### Selecting among crystals of space group R3m by effective hole mass

We look for a crystal with an effective hole mass of 1.523 mₑ, within 0.050 mₑ, among 10 crystals of space group R3m. Candidates are calculated one at a time with rev-vdW-DF2, using Quantum ESPRESSO.

Previous calculations provide the minimum direct gap for all candidates, summarised here.

```
candidate,minimum direct gap (eV)
ScInAsCl,1.530
Ga2PF,0.823
Ga2PBr,1.480
CuBiNCl,0.644
Zn3PbO4,0.905
MoH3F3,2.879
MoS2,1.727
ZnSn3O4,1.483
GeSnTeS,0.367
PbSnS2,0.897
```

For crystals of space group R3m, earlier results indicate that the effective hole mass is mostly larger where the minimum direct gap is larger. The choice of candidates follows this trend.

The search begins with Ga2PF. Its effective hole mass is 0.105 mₑ.

Since the value is too low, the next choice is MoH3F3, with a larger minimum direct gap of 2.879 eV. The result is 1.481 mₑ.

This crystal meets the requirement, and the search ends here.